Screening crystals of space group P3m1 by minimum direct gap

This search goes through 9 crystals of space group P3m1 to find one whose minimum direct gap is 0.59 eV, within 0.10 eV. Candidates are run one at a time with LDA in GPAW. The geometries used here come from an earlier relaxation with r2SCAN. We already have the mean atomic mass for all candidates, as listed here.

| candidate | mean atomic mass (u) |
|---|---|
| HfSi2GeO8 | 36.27 |
| Lu2YSc3O9 | 47.85 |
| Zr2HfPb3O9 | 75.10 |
| KMgBiH6 | 30.94 |
| Mg3TeSe2 | 59.74 |
| TiSi2GeO8 | 25.39 |
| MgZnSeS | 50.18 |
| MgPb2Se2S | 104.78 |
| ZrSi2GeO8 | 29.00 |

Earlier results for crystals of space group P3m1 show that those with a higher mean atomic mass mostly have a smaller minimum direct gap. This guides which candidate to try next.

First up is KMgBiH6, with a result of 2.64 eV. The target lies below this result, so the search continues with Zr2HfPb3O9, which has a higher mean atomic mass of 75.10 u. It yields 2.96 eV. Here the rule of thumb fails: the result for Zr2HfPb3O9 lies further from the target. The mean atomic mass is only part of the picture, and the search continues. Since the value is too high, we pick MgPb2Se2S, whose mean atomic mass is higher at 104.78 u. The calculation gives 0.54 eV. That settles it after three runs: this crystal is the one we were looking for.